Screening crystals that contain germanium by minimum direct gap

The minimum direct gap of 14 crystals that contain germanium is not yet known. One with 5.22 eV, within 0.20 eV, is wanted. They are calculated one at a time with r2SCAN in GPAW 26.7.0. For each candidate, the formation energy is already known from earlier calculations. The values follow.

| candidate | structure | formation energy (eV/atom) |
|---|---|---|
| Si5Ge7P16 | P1 | 0.070 |
| Mg2Ge3O8 | C2/m | -2.196 |
| Zn2Ge2SbAsP2 | P1 | -0.195 |
| MgCdGePbO6 | R3 | -1.669 |
| Cs2GeSnCl6 | Pm | -1.598 |
| HfGeO4 | P312 | -2.534 |
| SiGeO4 | Pc | -2.314 |
| Cs3CuGe4 | Pmmn | -0.263 |
| MgCu2GeTe4 | I-4 | -0.336 |
| GeO2 | P3_221 | -1.728 |
| Mg2Ge | antifluorite | -0.342 |
| Zr3GeO8 | Amm2 | -3.138 |
| Si6Ge5C | Cm | 0.115 |
| Mg2SiGeN4 | Pc | -1.024 |

For crystals that contain germanium, earlier results link formation energy and minimum direct gap. A higher formation energy usually comes with a smaller minimum direct gap. The next candidate is chosen on this basis.

The first candidate is Mg2Ge. Its minimum direct gap comes out at 1.66 eV. The value is too low. So the next pick is HfGeO4, whose formation energy is lower, at -2.534 eV/atom. It gives 5.02 eV. This crystal matches the target. The search ends after two runs.